For W3MoO12 (Pmmm), the strain along [100] under uniaxial stress is varied until the density reaches 6.191 g/cm³ within 0.005 g/cm³, with each run calculated by PBE in GPAW. At settings other than -1, -0.5, 0, +0.5 and +1 %, no runs could be done.

At 0 %, the first calculation gives 6.232 g/cm³. Up to this point the value was too high. It is known that stretching a crystal usually lowers its density, so the search moved to +1 % and obtained 6.179 g/cm³. Between 0 % and +1 % the result passes the target, and a run at +0.5 % within this range gives 6.206 g/cm³. Both +0.5 % and +1 % miss the target of 6.191 g/cm³, one from above and one from below, and no setting lies between them. The closer one is +1 %, which gave 6.179 g/cm³. Drawing a straight line between the two results gives about +0.78 % for the target.